# Finding the strain along [100] under uniaxial stress that gives SrCaRu2O6 (I-42m) the wanted transverse strain

At which strain along [100] under uniaxial stress does the transverse strain of SrCaRu2O6 (I-42m) reach 0.4 %, within 0.1 %? I answer this question with LDA calculations in VASP 6.6.1. The settings at which I am able to carry out runs are -2, -1, +1 and +2 %.

My first run is at +2 %. The result is -0.7 %. My result is too low at this point. Since a crystal that is stretched in one direction usually shrinks across it, the next setting should be +1 %. It gives -0.3 %. A straight line through the last two runs reaches the target at about -0.8 %. The nearest setting available is -1 %, which gives 0.4 %. With this I have reached 0.4 % within the tolerance, after three runs in all.